There are 11 crystals that contain lanthanum to choose from. We look for one with a density of 5.844 g/cm³, within 0.100 g/cm³. The density is calculated with PET-OMAD-S in UPET, one candidate at a time. We already have the mean atomic mass of each candidate. The table shows these values.

| candidate | structure | mean atomic mass (u) |
|---|---|---|
| LaAl2 | cubic Laves | 64.29 |
| BaLaBi | Imm2 | 161.74 |
| LaY3N4 | Cmmm | 57.71 |
| LaYV2O8 | I-4 | 38.14 |
| LaYNb2O8 | C2 | 45.13 |
| La2ReO5 | I4/m | 68.00 |
| LaRhGe3 | I4mm | 91.94 |
| La4P3Te | Pm-3m | 97.02 |
| La2PN | R-3m | 80.70 |
| LiLaPbP2 | Pmmm | 83.00 |
| LaPd2Sb2 | P4/nmm | 119.05 |

For crystals that contain lanthanum, earlier results link two properties. A higher mean atomic mass mostly comes with a higher density. We pick candidates with this in mind.

We start with LaY3N4. The result is 6.278 g/cm³.

This is too high. So we pick a crystal with a lower mean atomic mass: LaYNb2O8, with 45.13 u. It gives 5.780 g/cm³.

The result is close enough to the target. This crystal is the answer.